Which biaxial strain in the (100) plane gives SnPbTe2 (P4/nmm) the volume per atom we want?

For SnPbTe2 (P4/nmm), which biaxial strain in the (100) plane gives a volume per atom of 32.2 Å³, within 0.1 Å³? I find out by running LDA calculations in CP2K 2026.2. You can choose among 0, +1, +2 and +3 %, since these are the settings at which runs can be done.

The first calculation is at 0 %. It gives 31.3 Å³.

The current result is too low. I use the fact that stretching a crystal usually gives it more volume to choose the side, and run +2 %. The result is 32.2 Å³. That is within the tolerance, which ends the search.